GaSb (zinc blende): reaching a target pressure by varying the uniaxial strain along z

The aim is a pressure of 0.3 GPa for GaSb (zinc blende), within 0.1 GPa, by changing the uniaxial strain along z. Each setting was calculated with r2SCAN, using the unnamed plane-wave code. Since the calculations can only be done at -3, -2.5, -2, -1.5, -1 and -0.5 %, the question really comes down to which of these settings gets closest.

The first run, at -2.5 %, gives 1.4 GPa. The current result is too high, and stretching a crystal lowers the pressure in it. Putting those two together, the next setting to try was -1.5 %. It gave 0.8 GPa. The last two points, joined by a straight line, hit the target at about -0.67 %. The nearest setting to that is -0.5 %, which comes out at 0.3 GPa. Since this is within the tolerance, the search is finished, with three runs in total.